The task is to pick from 12 films that contain lanthanum one whose minimum direct gap is 4.5 eV, to within 0.1 eV. I run r2SCAN calculations in the unnamed code for one candidate after another.

From earlier calculations, the candidates have the following mean nearest-neighbour distances.

| candidate | crystal structure | film | mean nearest-neighbour distance (Å) |
|---|---|---|---|
| LaBiTeO2(100) | I4mm | 4.0 Å | 2.346 |
| LaAgSO(100) | P4/nmm | 4.1 Å | 2.383 |
| LaInCu2O4(010) | C2/m | 9.1 Å | 1.913 |
| La2MgHfO6(11-20) | R-3 | 5.7 Å | 2.060 |
| LaZnPO(101) | P4/nmm | 7.3 Å | 2.330 |
| KLaHf2O6(100) | I-42m | 8.5 Å | 2.121 |
| LaTaO4(010) | C2/c | 11.4 Å | 1.955 |
| LaYO3(001) | C2/m | 17.2 Å | 2.281 |
| La3LuO6(010) | Cm | 7.7 Å | 2.237 |
| La5Bi5S2O18(001) | – | 10 Å, S at the surface | 2.162 |
| LaAs(001) | rock salt | 6.1 Å | 2.978 |
| LaNiBi(110) | half-Heusler | 9.4 Å | 2.627 |

Earlier results for films that contain lanthanum show that those with a larger mean nearest-neighbour distance mostly have a smaller minimum direct gap. I use this to choose the next candidate.

The first candidate is La3LuO6(010). Its minimum direct gap is 3.2 eV. The result is below the target. Next I try LaTaO4(010), whose mean nearest-neighbour distance is smaller (1.955 Å), and obtain 4.5 eV. With this I have found the crystal for the target of 4.5 eV after two runs.